You wanted to know at which biaxial strain in the (001) plane Ni3IrSi2Ge2 (Pm) has a mean nearest-neighbour distance of 2.3760 Å, to within 0.0008 Å. I ran PBE in SIESTA at several settings to find out. For the setting itself, the options are limited to 0, +1, +2 and +3 %.

I started at 0 %, which gave 2.3609 Å. With the current value too low, and given that stretching a crystal usually moves its atoms apart, the sensible next step was +2 %. It produced 2.3717 Å. The last two runs, joined by a straight line, point to roughly +2.8 %. I used +3 %, the closest available, and it gave 2.3761 Å. The target is met at +3 %, with 2.3761 Å, and the search took three runs.